Selecting from crystals that contain calcium by effective hole mass

Here the question is which of 11 crystals that contain calcium reaches an effective hole mass of 3.612 mₑ, within 0.100 mₑ. The candidates are calculated with LAK in VASP 6.6.1, one at a time. Before these calculations, the structures had been relaxed with another method, PBEsol.

We begin with what is already known. Earlier calculations provide the minimum direct gap for every candidate, and these values are collected here.

| candidate | structure | minimum direct gap (eV) |
|---|---|---|
| CaH12Cl2O6 | P321 | 5.597 |
| Ca3BiPO8 | R3m | 2.153 |
| Ca5Te4O | I4/mmm | 1.599 |
| Ca6As3P | R-3m | 1.372 |
| CaLi4Se2I2 | P4/mmm | 2.909 |
| CaPb3Se2S2 | P4/mmm | 0.819 |
| Ca2TiSnO6 | P4/mmm | 3.150 |
| CaZn3O4 | P3m1 | 1.676 |
| CaH12Br2O6 | P321 | 4.678 |
| CaLi2PbO4 | I-42m | 2.223 |
| BaCaBr2F2 | R3m | 5.256 |

For crystals that contain calcium, a larger minimum direct gap has mostly gone together with a larger effective hole mass in earlier results. We use this to decide which candidate to try. First we calculate Ca3BiPO8 and obtain 3.328 mₑ. That is too low, so the next candidate should have a larger minimum direct gap: CaLi2PbO4, at 2.223 eV. It gives 3.557 mₑ. With this result the search ends: this crystal is the one that was looked for.